The question is which of 13 crystals that contain silver has a volume per atom of 13.295 Å³, within 0.100 Å³. The volume per atom is calculated with EAM in LAMMPS, one candidate at a time. The candidates and their known mean atomic mass are these:

```
candidate  structure  mean atomic mass (u)
Ag2Mo5          Fmmm                    99
Ag4Pt           R-3m                   125
Co5CuAg6        P3m1                    84
AlCu3Ag4        Pmm2                    81
Cu2Ag3Au3      P-4m2                   130
Ag7Pd           Pmm2                   108
Ag2Au2Pt        P2/c                   161
CoCu2Ag         Cmmm                    73
CuAg       CsCl type                    86
AgAuPt2         Pmm2                   174
AlCuAg4           Pm                    87
TaAgW3            Cm                   168
Co4Ag3Pd        R-3m                    83
```

Since earlier results for crystals that contain silver mostly pair a higher mean atomic mass with a larger volume per atom, the search is steered accordingly.

The calculation for Ag7Pd, taken first, yields 16.849 Å³.

Since the result lies above the target, the next candidate should have a lower mean atomic mass. The choice is CoCu2Ag (73 u), giving 13.298 Å³.

This crystal matches the target, and the search ends here.